Target: a density of 4.80 g/cm³ for VO2 (P4_2/mnm), within 0.01 g/cm³. Variable: pressure. Method: r2SCAN in VASP 6.6.1. Only the following settings are available: 0, 2.5, 5 and 10 GPa.

Start at 0 GPa. Result: 4.76 g/cm³.

Because pressure raises the density and the current value is too low, the next setting to try is 2.5 GPa. This yields 4.80 g/cm³.

That meets the tolerance, and the search stops after two runs.